Using r2SCAN in the unnamed plane-wave code, we calculate the density of 10 crystals of space group Pnma one after the other until one of them comes within 0.2 g/cm³ of 6.1 g/cm³.

We start from the known mean atomic mass of each candidate, listed here.

```
candidate,mean atomic mass (u)
CoB,34.9
PtSi,111.6
VSi,39.5
MgSiO3,20.1
MoAs,85.4
RuSi,64.6
TiSe,63.4
AgSbSe,102.9
SnSeO5,39.7
TiB,29.3
```

In crystals of space group Pnma, as earlier results show, the density is mostly higher when the mean atomic mass is higher. This served as our guide in the search.

Our first candidate, RuSi, gives a density of 8.0 g/cm³. The result is above the target. We therefore pick SnSeO5, whose mean atomic mass is lower at 39.7 u, and obtain 4.0 g/cm³. A linear estimate from the last two results gives a mean atomic mass of about 52.8 u. The closest remaining candidate is TiSe, at 63.4 u. It gives 6.0 g/cm³. Since this crystal meets the target, we stop here.